**Screening crystals of space group R-3m by maximum zone-centre phonon frequency without LO shift**

The question: which of 13 crystals of space group R-3m has a maximum zone-centre phonon frequency without LO shift of 189.2 cm⁻¹, within 20.0 cm⁻¹? The maximum zone-centre phonon frequency without LO shift is calculated with MACE-MPA-0 in MACE, for one candidate at a time.

Below is the volume per atom for each candidate. These values come from earlier calculations.

| candidate | volume per atom (Å³) |
|---|---|
| SrSn2As2 | 28.4 |
| Ca2Ga2HgO6 | 16.9 |
| ErNbC2 | 13.1 |
| Ni2SeS | 14.3 |
| GePb4 | 38.1 |
| TiRuBi2O6 | 13.1 |
| Cu3AgO2 | 14.5 |
| Sn3PbS4 | 25.6 |
| ZnPb3Te4 | 32.2 |
| Ca3Zn2O5 | 12.4 |
| MnNiS2 | 14.9 |
| Mg4SnO5 | 10.9 |
| Al2Cu3Rh3 | 13.6 |

Earlier results for crystals of space group R-3m show a pattern. Those with a larger volume per atom mostly have a lower maximum zone-centre phonon frequency without LO shift. This guides our choice.

Mg4SnO5 comes first. Its maximum zone-centre phonon frequency without LO shift is 577.8 cm⁻¹. A larger volume per atom should bring the value down. So we try Sn3PbS4, at 25.6 Å³. The result is 227.5 cm⁻¹. Drawing a straight line through the last two results suggests a volume per atom of about 27.2 Å³. Next is SrSn2As2, which comes nearest with 28.4 Å³. It returns 176.4 cm⁻¹. That is the crystal we wanted. It took three runs.